Which pressure brings the change in volume per atom of SrTiO3 (P4mm) to a set value

The task is to find the pressure at which the change in volume per atom of SrTiO3 (P4mm) reaches -2.453 %, within 0.300 %. We answer it with LAK calculations in VASP. Calculations are available only at 5, 10, 15 and 20 GPa, so the answer has to be chosen from among these settings.

Starting at 10 GPa, the result is -4.786 %. That lies below the target. To learn which way to move, we add a run at 15 GPa, which gives -6.701 %. A straight line through the last two runs reaches the target at about 3.9 GPa. The nearest available setting is 5 GPa, which gives -2.525 %. This is within the tolerance, so the search ends here after three runs.